# Finding the biaxial strain in the (001) plane that gives DyLuFe4 (F-43m) a chosen in-plane stress

The question is which biaxial strain in the (001) plane brings the in-plane stress of DyLuFe4 (F-43m) to 1.94 GPa, within 0.40 GPa. Calculations with PBEsol in VASP 6.6.1 answer it. The available settings are -2.4, -1.2, +1.2 and +2.4 %. No others can be run.

Starting at -1.2 % yields -2.47 GPa.

The value so far is too low. It is known that more stretching needs more tensile stress. This points to +2.4 %. The run there gave 3.71 GPa.

The linear estimate from the last two runs is about +1.4 %. The closest setting on offer is +1.2 %. The result is 2.00 GPa.

This matches the target within the tolerance. The search ends here.